### Finding a crystal with a given band gap among crystals of two elements

Which of 12 crystals of two elements has a band gap of 5.31 eV, within 0.20 eV? To answer this, the band gap of one candidate after another is calculated with HSEsol in the unnamed code. The geometries of the crystals come from an earlier relaxation with PBE.

The mean atomic mass is already known for each candidate and is listed in the following table.

| candidate | structure | mean atomic mass (u) |
|---|---|---|
| CdO | wurtzite | 64.2 |
| TiB2 | P6/mmm | 23.2 |
| Si3Sn | R3m | 50.7 |
| AlAs | wurtzite | 51.0 |
| SnO2 | C222_1 | 50.2 |
| In2O3 | C2/m | 55.5 |
| WO2 | rutile | 71.9 |
| SiGe | R-3m | 50.4 |
| AlP | wurtzite | 29.0 |
| CO2 | C222_1 | 14.7 |
| HfN | rock salt | 96.2 |
| AlN | wurtzite | 20.5 |

Among crystals of two elements, a higher mean atomic mass has mostly gone together with a smaller band gap in earlier results, and the search uses this as a guide.

Starting with CO2, we obtain 9.04 eV. The value is above the target. The next candidate therefore has a higher mean atomic mass: SnO2, at 50.2 u, gives 3.68 eV. The result lies below the target, so the next choice is AlP, with a lower mean atomic mass of 29.0 u. This gives 2.59 eV. Against the rule of thumb, AlP gave a value further from the target. The mean atomic mass alone does not decide the outcome, and the search goes on. As the result falls short of the target, we turn to a crystal with a lower mean atomic mass, namely AlN (20.5 u), which yields 5.32 eV. That value is close enough to the target of 5.31 eV, so this crystal is the one sought.